We seek the share of In replaced by Al at which In4AsP3 (I2_12_12_1) attains a lattice parameter b of 5.95 Å, within 0.02 Å, using PBE calculations in VASP. Calculations are, however, available only at 0, 12.5, 62.5, 87.5 and 100 %, so the answer must be drawn from these settings alone.

We begin at 100 %, which gives 5.56 Å. 62.5 % is taken next, because the first run, made at the outermost setting, returned a value that was too low and so left only one direction open. The value at 62.5 % is 5.72 Å. Drawing a straight line through the two most recent results, one expects the target at roughly 9 %. At 12.5 %, the nearest available setting, the value is 5.96 Å. This agrees with the target of 5.95 Å to within the tolerance, and the search ends after three runs.